## GaP (zinc blende): the strain along [110] under uniaxial stress required for a prescribed volume per atom

For GaP (zinc blende), we searched for the strain along [110] under uniaxial stress yielding a volume per atom of 19.726 Å³ within 0.020 Å³, with each run calculated at the LDA level in SIESTA 5.4.2. Runs can be carried out only at -2, -1, 0, +1 and +2 %, with no intermediate settings.

At 0 %, the initial run returns 19.844 Å³.

It is known that stretching a crystal usually gives it more volume. As the value reached so far is too high, the search moves to the side this points to, where -1 % gives 19.734 Å³. This agrees with the target of 19.726 Å³ within the tolerance, and the search therefore ends here.